Sought here is the pressure that gives TlBiS2 (R-3m) a minimum direct gap of 0.189 eV within 0.010 eV. The values come from PBE in FLEUR. Before the calculations, each structure was relaxed with r2SCAN. Runs are possible only at 0, 1, 2 and 4 GPa.

First run: 0 GPa, giving 0.484 eV. Too high: that was the outcome of the first run, made at the end of the available range. With the search now confined to one side, 2 GPa is tried next and gives 0.333 eV. Drawing a straight line through the last two points puts the target near 3.9 GPa, so 4 GPa comes next and gives 0.192 eV. This falls within the tolerance, so the search for 0.189 eV ends with three runs.